Finding the share of Se replaced by S that gives GaCuSe2 (I-42d) a target mean nearest-neighbour distance

I want the share of Se replaced by S at which the mean nearest-neighbour distance of GaCuSe2 (I-42d) reaches 2.331 Å, within 0.006 Å. I calculate it with HSE06 in the unnamed code. Only 0, 25, 50, 75 and 100 % can be computed, so I stay with those.

I begin with 100 % and get 2.301 Å. I started at one end of the available settings and the value was too low. Every remaining setting lies on one side. With 50 % the value is 2.333 Å. That meets the target of 2.331 Å, and I end the search. By interpolation, I estimate 2.331 Å at about 53.1 %.